### Finding a target electron affinity among films that contain tantalum

Using VASP 6.6.1 with PBEsol, we calculate the electron affinity of 8 films that contain tantalum one at a time, until one reaches 4.9 eV within 0.1 eV. The crystal structures were not relaxed with the same method. That step had already been done with PBE.

The table below summarizes the band gap of each candidate, taken from earlier calculations.

```
candidate         crystal structure    film  band gap (eV)
LiTaO3(11-20)                   R3c  10.4 Å            3.4
Ta2O5(100)                     Cmmm   7.7 Å            2.5
TaNO(001)                    P2_1/c   5.2 Å            1.8
ScTaO4(001)                    P2/c  10.3 Å            3.3
YTaO4(010)                     P2/c  11.1 Å            4.0
TaAlO4(010)                    Pbcn  17.1 Å            3.2
Ba2ScTaS6(11-20)                R-3  14.1 Å            0.9
TaIrSi2(100)                 Pmn2_1   4.1 Å            0.2
```

To choose among the candidates, we use a trend seen in earlier results for films that contain tantalum: those with a larger band gap mostly show a smaller electron affinity. The first candidate is TaNO(001), and its electron affinity comes out as 4.7 eV. We are below the target, and a crystal with a smaller band gap comes next: Ba2ScTaS6(11-20), at 0.9 eV. Its result is 5.0 eV. With this, the target of 4.9 eV is met, and the search among the crystals ends.